Candidates: 12 crystals of four elements. Target maximum zone-centre phonon frequency without LO shift 445 cm⁻¹ ± 20 cm⁻¹. One calculation per candidate, PBEsol, VASP 6.6.1.

Known values of bulk modulus from previous calculations, per candidate:

| candidate | structure | bulk modulus (GPa) |
|---|---|---|
| Cs2AgAsCl6 | P4/mmm | 30 |
| YNi2B2C | I4/mmm | 199 |
| Al4SbAsN2 | P-42m | 101 |
| CsSn2AsBr2 | P-6m2 | 31 |
| CdPbTeSe | R3m | 56 |
| NbCoIrRu | Pmmm | 301 |
| ScAlGa2N4 | P-42m | 176 |
| Al3GaSbAs3 | R3m | 66 |
| SnPbSeS | R3m | 57 |
| LiCo2AgO4 | C2/m | 146 |
| NaLi2LaP2 | P-3m1 | 54 |
| TaNb2CN2 | P3m1 | 328 |

Among crystals of four elements, those with a higher bulk modulus have mostly had a higher maximum zone-centre phonon frequency without LO shift in earlier results, so the search uses bulk modulus as a guide. Start with ScAlGa2N4: 693 cm⁻¹. Above target, so lower bulk modulus next: Al4SbAsN2, bulk modulus 101 GPa, gives 677 cm⁻¹. Too high, so the search moves to a lower bulk modulus. Cs2AgAsCl6, with 30 GPa, gives 252 cm⁻¹. From the last two results, linearly, target at bulk modulus ≈ 62 GPa. Al3GaSbAs3 comes closest with 66 GPa and gives 371 cm⁻¹. Search closed without a match. From the results so far and the rule guiding the search, the wanted crystal should have a bulk modulus between 66 GPa and 101 GPa. None of the untried candidates falls in that range. Closest result: Al3GaSbAs3, at 371 cm⁻¹. Stopped after four runs.